One candidate at a time, LDA (VWN) calculations in FLEUR MaX-R8.1 are used to find which of 10 crystals that contain nitrogen reaches a minimum direct gap of 0.619 eV, to within 0.100 eV. The crystal structures had been relaxed beforehand with PBEsol. Known mean atomic masses of the candidates:

| candidate | structure | mean atomic mass (u) |
|---|---|---|
| Al2InN3 | P3m1 | 35 |
| LuScInN3 | I4mm | 63 |
| YAlN2 | P4/mmm | 36 |
| Sc3InN4 | R-3m | 38 |
| AlN | rock salt | 20 |
| Si3N4 | I-43d | 20 |
| Sc2GaN3 | P-3m1 | 34 |
| HfSi5N8 | I-4 | 31 |
| GaIn3N4 | C2/m | 59 |
| MgSiN2 | P3m1 | 20 |

Previous results show that, for crystals that contain nitrogen, the mean atomic masses and minimum direct gaps mostly move in opposite directions: a higher mean atomic mass goes with a smaller minimum direct gap. The choice was made accordingly.

1. The search begins with HfSi5N8, which gives 3.413 eV.
2. The value exceeds the target. A higher mean atomic mass is chosen, that of GaIn3N4 (59 u), giving 0.825 eV.
3. A straight line through the last two results puts the target at a mean atomic mass of about 61 u. Of those left, LuScInN3 comes nearest (63 u) and gives 0.338 eV.

End of search, target 0.619 eV. The mean atomic mass of the wanted crystal is placed between 59 u and 63 u by the results so far and by the guiding rule. None of the remaining candidates has a mean atomic mass in this interval. Of the crystals computed, GaIn3N4 came closest, with 0.825 eV.